# Screening crystals that contain niobium for a specified Debye temperature

Among 12 crystals that contain niobium, a Debye temperature of 471.7 K (tolerance 20.0 K) is sought. Each candidate is calculated in turn with r2SCAN+rVV10 using VASP 6.6.1.

The following table gives the known mean atomic mass of every candidate.

```
candidate                  mean atomic mass (u)
Nb3Pt (Pm-3n)                             118.4
NbC (rock salt)                            52.5
NbFeSb (half-Heusler)                      90.2
RbNbO3 (cubic perovskite)                  45.3
NbO (Pm-3m)                                54.5
Nb3Au (Pm-3n)                             118.9
NbB2 (P6/mmm)                              38.2
NbIr3 (Cu3Au type)                        167.4
Hf3NbO8 (Pm-3m)                            63.0
KNbO3 (cubic perovskite)                   36.0
NbRu3 (Cu3Au type)                         99.0
Nb6AuPt (Pm-3)                            118.7
```

The choice follows a trend seen in earlier results for crystals that contain niobium: where the mean atomic mass is higher, the Debye temperature is mostly lower.

The search starts with NbC, which gives 762.9 K. Since the value is above the target, a candidate with a higher mean atomic mass follows: Nb3Au, at 118.9 u. Result: 319.2 K. From the last two points, a linear estimate points to a mean atomic mass of roughly 96.1 u. NbRu3, with 99.0 u, is the nearest candidate left. Its result is 477.8 K. It matches the target of 471.7 K. Search complete after three runs.